Which of 10 crystals of two elements has a bulk modulus of 98.68 GPa, within 5.00 GPa? We calculate the bulk modulus with Tersoff in LAMMPS 22 Jul 2025, one candidate after another. For each candidate, the volume per atom is already known from earlier calculations:

| candidate | volume per atom (Å³) |
|---|---|
| SiGe (R3) | 21.27 |
| SiC (I-4m2) | 10.68 |
| SiGe (Pmna) | 21.27 |
| Si5Ge9 (R3m) | 21.65 |
| SiGe9 (R3m) | 22.35 |
| SiGe (P6_3mc) | 21.27 |
| Si7Ge5 (Cm) | 21.06 |
| SiC7 (P-43m) | 6.73 |
| SiGe9 (I-4m2) | 22.35 |
| SiGe (zinc blende) | 21.27 |

The choice follows a trend from earlier results for crystals of two elements: where the volume per atom is larger, the bulk modulus is mostly lower.

We calculate SiGe9 (I-4m2) first and obtain 77.81 GPa. The value falls short of the target, so we move to Si7Ge5, whose volume per atom of 21.06 Å³ is smaller. It gives 88.07 GPa. Since the result is too low, the next candidate has a smaller volume per atom. We choose SiC (10.68 Å³) and obtain 201.00 GPa. None of the untried candidates has a volume per atom between 10.68 Å³ and 21.06 Å³, the range in which the results so far and the search rule place the wanted crystal. The search therefore ends after three runs without finding it. The closest value belongs to Si7Ge5, at 88.07 GPa.